## Biaxial strain in the (0001) plane needed to reach a target mean nearest-neighbour distance in TaPtSe2S2 (P-3m1)

Using PBE+D3(BJ) in VASP, we determine at which biaxial strain in the (0001) plane the mean nearest-neighbour distance of TaPtSe2S2 (P-3m1) comes to 2.4993 Å, within 0.0006 Å. For this question, results exist at -1, -0.5, 0, +0.5 and +1 % only.

Run one is made at 0 %. It gives 2.4927 Å. The value so far is too low. Since stretching a crystal usually moves its atoms apart, the next setting to try is +1 %, which gives 2.4992 Å. That result is close enough to the target of 2.4993 Å, and no further runs are needed.